Using PBEsol in VASP, we look for the biaxial strain in the (001) plane at which the volume per atom of Rb4KNaAu2O2 (P4/mmm) equals 28.256 Å³ to within 0.100 Å³. We can run the calculation at -4.5, -3, -1.5 and 0 %, and at no other setting.

The first run, at 0 %, gives 29.584 Å³. The result so far is too high, and stretching a crystal usually gives it more volume. On that basis the search continues with -1.5 %, which returns 28.872 Å³. Drawing a straight line through the last two results, we expect the target at about -2.8 %. The nearest setting we can use is -3 %, and it gives 28.187 Å³. That is close enough to the target of 28.256 Å³, and the search stops after three runs.

The following table gathers the runs described so far, in the sequence in which they were made.

```json
[
  {"strain (%)": 0, "volume per atom (Å³)": 29.584},
  {"strain (%)": -1.5, "volume per atom (Å³)": 28.872},
  {"strain (%)": -3, "volume per atom (Å³)": 28.187}
]
```